**Setting share of Si replaced by Al to reach a chosen distance to the site's neighbours in HfTi7Si8 (Pm)**

This brief records a search for the share of Si replaced by Al that brings the distance to the site's neighbours of HfTi7Si8 (Pm) to 2.6380 Å, to within 0.0005 Å, using r2SCAN as implemented in the unnamed plane-wave code. The runs were restricted to 0, 3.12, 6.25 and 12.5 %, and no other settings can be evaluated.

At 12.5 %, the initial calculation yields 2.6422 Å.

An extreme setting was used for the first run, and the resulting value exceeded the target. The remaining settings all lie on one side of it. Of these, 3.12 % came next and gave 2.6364 Å.

On a linear estimate from the last two runs, about 5.7 % is required. The run at 6.25 %, closest to this, gives 2.6389 Å.

The search ends without a suitable setting. Settings 3.12 % and 6.25 % are adjacent and bracket the target of 2.6380 Å, but both results fall outside the tolerance. Of the two, 6.25 % comes closest, at 2.6389 Å. A straight line between them would meet the target near 5.1 %.